# Screening of crystals that contain phosphorus for a chosen Young's modulus

The question here is which of 12 crystals that contain phosphorus has a Young's modulus of 88.49 GPa, within 2.00 GPa. I calculated the Young's modulus for one candidate at a time with GFN1-xTB in tblite. Earlier calculations give the mean nearest-neighbour distance for every candidate, as shown below.

| candidate | structure | mean nearest-neighbour distance (Å) |
|---|---|---|
| Al4As3P | R3m | 2.399 |
| Al2GaInAsP3 | Pmm2 | 2.411 |
| In6AsP5 | C222 | 2.588 |
| In6SbAsP4 | Cm | 2.600 |
| Ga2In3P5 | Imm2 | 2.470 |
| In3AsP2 | P-4m2 | 2.591 |
| Al2Ga5InP8 | Cm | 2.416 |
| GaIn5BiP5 | Pmm2 | 2.591 |
| Al4Ga2AsP5 | Cm | 2.402 |
| Al3Ga3SbAs3P2 | Cm | 2.423 |
| Ga4InAs2P3 | Cm | 2.444 |
| Ga8SbAsP6 | Cm | 2.451 |

For crystals that contain phosphorus, earlier results indicate that the Young's modulus is mostly lower where the mean nearest-neighbour distance is larger. I chose the candidates accordingly.

1. I began with In6AsP5, which gave 63.15 GPa.
2. This is too low, so I turned to a crystal with a smaller mean nearest-neighbour distance: Ga8SbAsP6, whose mean nearest-neighbour distance is 2.451 Å. It gave 87.32 GPa.

Its value matches the target of 88.49 GPa within the tolerance, so this is the crystal I was looking for.